The task is to pick from 13 crystals of four elements the one whose Young's modulus is 143.2 GPa, to within 8.0 GPa. Each candidate in turn is calculated with SevenNet-l3i5, using SevenNet.

Each candidate's mean nearest-neighbour distance, taken from earlier calculations:

```
candidate   structure  mean nearest-neighbour distance (Å)
RbLaHf2S6      P4/mmm                                 2.67
Cd2Hg2SeS3       P3m1                                 2.60
CaTaNO2        P4/mmm                                 2.17
ZrAlWC           P3m1                                 2.35
Hf3SiGe2N8       C2/m                                 2.00
Y2Sc3GaN6        P3m1                                 2.29
GaIn3As2N2         Pm                                 2.24
K4Ag2SbAs        Amm2                                 3.06
Fe2BiSbO6          R3                                 2.02
AlGa2InS6          Cm                                 2.32
InTlSeS           R3m                                 2.87
Ta2MoCN2         Amm2                                 2.06
TaNbSiC           R3m                                 2.33
```

A guide for crystals of four elements: when the mean nearest-neighbour distance is larger, the Young's modulus is mostly lower. Earlier results show this.

The first candidate is InTlSeS. Its Young's modulus comes out as 46.2 GPa. Since the value is too low, the next candidate has a smaller mean nearest-neighbour distance. That is Cd2Hg2SeS3, with 2.60 Å. Its result is 39.3 GPa. The result for Cd2Hg2SeS3 went the wrong way. The mean nearest-neighbour distance does not fully control the result. The search continues. Since the value is too low, the next candidate has a smaller mean nearest-neighbour distance. That is CaTaNO2, with 2.17 Å. Its result is 276.0 GPa. A linear estimate from the last two points gives a mean nearest-neighbour distance of about 2.41 Å. Of those left, ZrAlWC comes nearest, with 2.35 Å. It gives 147.3 GPa. The target was 143.2 GPa, and this crystal meets it. We stop after four runs.